Search for a target ionisation energy among films that contain silicon

The target was an ionisation energy of 5.913 eV, within 0.200 eV, and the candidates were 9 films that contain silicon. I calculated them one at a time with optB88-vdW in SIESTA. Before these runs, the structures had already been relaxed with PBE.

I started from the band gap values that earlier calculations had produced for the candidates:

| candidate | crystal structure | film | band gap (eV) |
|---|---|---|---|
| ZrSiC2(11-20) | P6_3mc | 6.6 Å | 0.70 |
| MgSiN2(010) | Pna2_1 | 9.7 Å | 2.98 |
| TiPtSi(110) | half-Heusler | 10.4 Å | 0.16 |
| SiO2(0001) | P3_121 | 11.0 Å | 3.70 |
| SiC(110) | zinc blende | 9.3 Å, H-capped | 2.19 |
| Si2CN4(100) | Aea2 | 5.5 Å | 3.53 |
| Si5Ge(11-20) | P3m1 | 3.9 Å, H-capped | 2.22 |
| SiGeO4(100) | Cmmm | 6.1 Å | 2.88 |
| SiGe5(010) | Imm2 | 12.1 Å, H-capped | 0.68 |

Earlier results for films that contain silicon showed that those with a larger band gap mostly had a higher ionisation energy, so I used that to guide the choice.

The search began with ZrSiC2(11-20), for which I got 3.426 eV. Since the value was too low, I went for Si5Ge(11-20), with a larger band gap of 2.22 eV. It came out at 5.293 eV. A linear estimate from the previous two results put the target at a band gap near 2.72 eV. Next was SiGeO4(100), whose band gap of 2.88 eV was the closest left, and it came out at 8.333 eV. No untried candidate had a band gap between 2.22 eV and 2.88 eV, which is where the results and the search rule placed the crystal we were after. I closed the search at that point. The closest value came from Si5Ge(11-20), at 5.293 eV.